For CsZn4P3 (P4/mmm), I searched for the strain along [001] under uniaxial stress that gives a volume per atom of 20.588 Å³ within 0.020 Å³, using PBEsol in VASP. The setting can only take the values -1.2, 0, +1.2 and +2.4 %.

A first run at +2.4 % yields 21.017 Å³. Current result: too high. Stretching a crystal usually gives it more volume, so the correction points one way, and +1.2 % is the next run. It gives 20.848 Å³. A straight line through the last two runs hits the target at about -0.6 %. The nearest available setting is -1.2 %, which gives 20.577 Å³. That is within the tolerance of the target, so the search stops here after three runs.